## Finding the strain along [1-100] under uniaxial stress at which ZrRuMo4N6 (P3m1) reaches a target transverse strain

Calculations with PBE in Quantum ESPRESSO are used to find the strain along [1-100] under uniaxial stress at which the transverse strain of ZrRuMo4N6 (P3m1) equals -0.521 % to within 0.060 %. Only the settings -2, -1, +1 and +2 % were available for the runs.

The first run, at +1 %, gives -0.279 %. It is known that a crystal that is stretched in one direction usually shrinks across it. With the present value too high, the next run therefore uses +2 %, which yields -0.553 %. Here the tolerance is met, and the search stops after two runs in total. Exactly -0.521 % would follow, by interpolation between the runs, at about +1.88 %.